One candidate at a time, calculations with PET-OMAD-S in UPET determine the Debye temperature until one of 9 crystals of space group Pm-3m that contain selenium gives 293 K within 9 K. Earlier calculations provide the volume per atom of every candidate. The table shows these values.

| candidate | volume per atom (Å³) |
|---|---|
| Li8SeS3 | 15.649 |
| Ba3PbSe4 | 33.705 |
| Na8SeS3 | 23.699 |
| Pb4TeSe3 | 29.846 |
| K8TeSe3 | 38.487 |
| ScPb3Se4 | 26.416 |
| Ca4TeSe3 | 26.808 |
| K8SeS3 | 33.810 |
| Ca4SeS3 | 23.061 |

Among crystals of space group Pm-3m that contain selenium, a larger volume per atom mostly goes with a lower Debye temperature, according to earlier results. The search uses this to choose candidates.

The first candidate is Na8SeS3. Its Debye temperature is 316 K. Too high. A candidate with a larger volume per atom follows, namely Ca4TeSe3 at 26.808 Å³, and yields 299 K. This crystal is the one the search looks for, so the search stops here.